This search looks among 11 crystals of space group P-43m for a density of 5.414 g/cm³, within 0.200 g/cm³, calculating one candidate at a time with r2SCAN in the unnamed plane-wave code.

The table lists the mean atomic mass of each candidate, which is already known.

| candidate | mean atomic mass (u) |
|---|---|
| B4SbP3 | 32 |
| KLi7O4 | 13 |
| Hg3PbSe4 | 141 |
| GaIn3P4 | 67 |
| Hg3PbS4 | 117 |
| Hg3PbTe4 | 165 |
| Ca4Mg3Ge4Pb | 61 |
| Ge5Sn3 | 90 |
| Ga3In5Au4 | 131 |
| Mg3As2P4 | 39 |
| ZnCd3O4 | 58 |

For crystals of space group P-43m, earlier results indicate that the density is mostly higher where the mean atomic mass is higher, which informs the choice of candidate.

The search begins with GaIn3P4, which gives 4.597 g/cm³.

Ge5Sn3 follows, as its mean atomic mass of 90 u is higher and the last result was too low. The result is 5.476 g/cm³.

Here the result falls within the tolerance, identifying this crystal as the one looked for.